Calculations in CP2K 2026.2 with rev-vdW-DF2 give the density of states near the Fermi level of one candidate at a time. The search covers 11 films that contain platinum. The target is 0.486 states/eV per atom, within 0.030 states/eV per atom.

Each candidate has a known mean nearest-neighbour distance. These values come from earlier calculations and are listed below.

| candidate | crystal structure | film | mean nearest-neighbour distance (Å) |
|---|---|---|---|
| VPt2(001) | Immm | 4.2 Å | 2.72 |
| PdPtSi2(100) | Pmn2_1 | 3.5 Å | 2.45 |
| Pt2SiGe(010) | Pmc2_1 | 12.0 Å | 2.42 |
| AlPt2Ge3(100) | – | 12 Å, Al at the surface | 2.48 |
| CuPt2Ge3(100) | – | 12 Å, Cu at the surface | 2.45 |
| Ti5Ni3Pt2(010) | – | 10 Å, Pt at the surface | 2.49 |
| Pt2Si(101) | I4/mmm | 9.8 Å | 2.42 |
| Nb3Pt2W3Si6Ge4(100) | – | 12 Å, Pt at the surface | 2.65 |
| Pt2Ge3Pb(100) | – | 12 Å, Pb at the surface | 2.56 |
| TaPtWSi2Ge(100) | – | 8 Å, Pt at the surface | 2.64 |
| PtGe2(100) | – | 12 Å, Ge at the surface | 2.49 |

Earlier results for films that contain platinum show a trend. Those with a larger mean nearest-neighbour distance mostly have a higher density of states near the Fermi level. This guides the choice.

The search begins with TaPtWSi2Ge(100). It gives 0.670 states/eV per atom.

The value is above the target. Next is Pt2Ge3Pb(100), with a smaller mean nearest-neighbour distance of 2.56 Å. It gives 0.527 states/eV per atom.

That is too high. So a crystal with a smaller mean nearest-neighbour distance comes next: Ti5Ni3Pt2(010), whose mean nearest-neighbour distance is 2.49 Å. It gives 1.196 states/eV per atom.

The result for Ti5Ni3Pt2(010) moved away from the target. The rule of thumb failed here. Mean nearest-neighbour distance is not all that counts. The search goes on. Being above the target, this result points to a crystal with a smaller mean nearest-neighbour distance. Pt2SiGe(010), whose mean nearest-neighbour distance is 2.42 Å, gives 0.486 states/eV per atom.

This is within the tolerance. It is the crystal we were looking for.